Among 11 crystals that contain titanium, which one has a density of 4.672 g/cm³, within 0.090 g/cm³? To answer this, we calculate the density with rigid-ion Morse in LAMMPS, one candidate after another.

The table gives the mean atomic mass of each candidate. These values are known in advance.

| candidate | structure | mean atomic mass (u) |
|---|---|---|
| Sr2CaTi3O9 | P4/mmm | 34 |
| Zr4TiO10 | Immm | 38 |
| BaSrTiSnO6 | P4mm | 49 |
| SrCaTiSnO6 | P4mm | 39 |
| Ti3SiO8 | P2/m | 25 |
| TiGeO4 | I-4m2 | 31 |
| TiMnO3 | R-3 | 30 |
| TiGeO4 | P2_1/c | 31 |
| Ti2GeO6 | C2 | 29 |
| SrSc2TiO6 | P4/mmm | 32 |
| Ba4Zr3TiO12 | Im-3m | 53 |

For crystals that contain titanium, earlier results indicate that the mean atomic mass and the density tend to rise together. This informs which candidate to try.

1. A first calculation, for SrSc2TiO6, gives a density of 4.029 g/cm³.
2. Too low. We move to a higher mean atomic mass and select Zr4TiO10, with 38 u. There the value is 5.855 g/cm³.
3. A linear estimate from the last two results points to a mean atomic mass near 34 u. The closest candidate left is Sr2CaTi3O9, with 34 u. Its value is 4.699 g/cm³.

With this result the target is met. The search ends here.